This section locates, by GLLB-SC calculations in GPAW, the share of Ga replaced by In for which the effective electron mass of GaP (zinc blende) equals 0.08 mₑ within 0.01 mₑ. All structures used here were relaxed beforehand with PBEsol. Calculations are available only at 0, 25, 50, 75 and 100 %.

At 25 %, the first calculation yields 0.17 mₑ. The result lies above the target. To establish the direction, a second run at 75 % is needed, and it gives 0.10 mₑ. A straight line through the two most recent points meets the target near 89 %. The run at 100 %, the nearest possible setting, yields 0.08 mₑ. The result meets the target of 0.08 mₑ within the tolerance, ending the search after three runs.